Out of 14 crystals that contain molybdenum, we look for one with a maximum zone-centre phonon frequency without LO shift of 431.5 cm⁻¹, within 20.0 cm⁻¹, and compute the maximum zone-centre phonon frequency without LO shift one candidate at a time with PET-OMAD-S+D3(BJ) in UPET 0.3.1. We start with what we have, the mean atomic mass of every candidate:

```
candidate          mean atomic mass (u)
WMoSe4 (Pmmn)                      99.3
CaMoO4 (I4_1/a)                    33.3
MoTeSe (Pmma)                     100.8
WMoSe4 (P-6m2)                     99.3
MoTeSe (P-3m1)                    100.8
Mo2TeSe2S (P3m1)                   84.9
KLaMgMoO6 (F-43m)                  39.4
W2Mo2TeSe7 (Pm)                   103.3
WMoO4 (Cm)                         57.3
W2Mo2SeS7 (Pm)                     71.9
W2MoTeS5 (Cm)                      83.5
WMo3S8 (P-6m2)                     60.7
MoTeSe (P6_3mc)                   100.8
WMoTe2S2 (Cm)                      99.9
```

If we look at earlier results for crystals that contain molybdenum, a higher mean atomic mass mostly comes with a lower maximum zone-centre phonon frequency without LO shift. We choose the next candidate with that in mind.

First up is WMoO4. It comes out at 697.7 cm⁻¹.

That is too high, so we pick a crystal with a higher mean atomic mass: Mo2TeSe2S, at 84.9 u, which gives 420.9 cm⁻¹.

That is the one we want, so we stop the search after two runs.